Selection among crystals of space group P-6m2 by mean nearest-neighbour distance

To identify which of 10 crystals of space group P-6m2 has a mean nearest-neighbour distance of 2.762 Å within 0.030 Å, we compute the mean nearest-neighbour distance of individual candidates sequentially with CHGNet 0.3.0 in the chgnet package. The candidates and their known mean atomic mass are listed as follows.

```
candidate  mean atomic mass (u)
Mn3Fe3Ge2                 59.70
MoPH                      42.64
Ru4SiGe                   84.17
TaW2N3                    98.44
Nb2VN3                    46.46
KMgCO3F                   20.34
KCaCO3F                   22.60
NbIr6W                   178.76
W6MoN7                    92.65
KSrCO3F                   29.39
```

Earlier results for crystals of space group P-6m2 show that those with a higher mean atomic mass mostly also have a larger mean nearest-neighbour distance. This tendency guides the choice of candidates.

The first candidate is W6MoN7, with a calculated mean nearest-neighbour distance of 2.195 Å. With the result too low, NbIr6W is selected for its higher mean atomic mass (178.76 u). Its calculated value is 2.753 Å. Its result meets the target of 2.762 Å, so this is the crystal that was looked for.